Finding the thickness of a film with (110) faces that gives TiN (rock salt) a chosen density of states near the Fermi level

The task: find the thickness of a film with (110) faces at which TiN (rock salt) has a density of states near the Fermi level of 0.516 states/eV per atom, give or take 0.002 states/eV per atom. Calculations with PBE, run in CP2K 2026.2, will answer it. For this question, the allowed settings are 4.5, 6, 7.5 and 9 Å. A run at any other setting is not possible.

To begin, a run at 4.5 Å yields 0.538 states/eV per atom.

Because we started at an extreme setting and the result was too high, there is only one direction left to go. Next comes 6 Å, which gives 0.517 states/eV per atom.

Since this lies within the tolerance, no further runs are needed.